This entry finds the biaxial strain in the (001) plane at which the maximum zone-centre phonon frequency without LO shift of GaInP2 (Pmn2_1) reaches 381.6 cm⁻¹, within 0.6 cm⁻¹. Calculations with r2SCAN in the unnamed code supply each value. Runs are possible at -2.25, -1.5, -0.75 and 0 % only.

Starting at 0 %, the calculation gives 368.7 cm⁻¹. The opening run takes the outermost setting and falls short of the target. No setting lies further out, so the next candidate is -0.75 %. It gives 372.9 cm⁻¹.

A linear estimate from the last two runs puts the target near -2.30 %. The run at -2.25 %, the closest setting available, gives 381.2 cm⁻¹. With this result inside the tolerance, the search concludes after three runs.